Exercise: find the strain along [110] under uniaxial stress for which the density of Ba2TiSnO6 (P4/mmm) equals 6.590 g/cm³ to within 0.008 g/cm³. We use rigid-ion Morse, as implemented in LAMMPS. The allowed settings are 0, +1.5, +3 and +4.5 %, and no others.

Start with a run at 0 %. This gives 6.637 g/cm³.

The value so far is too high. We know that stretching a crystal usually lowers its density. This tells us which side to search. The next setting is +3 %, and it gives 6.533 g/cm³.

A linear estimate from the last two runs gives about +1.4 %. The nearest setting we can use is +1.5 %. There the value is 6.585 g/cm³.

The result agrees with the target 6.590 g/cm³ within the tolerance. We stop after three runs.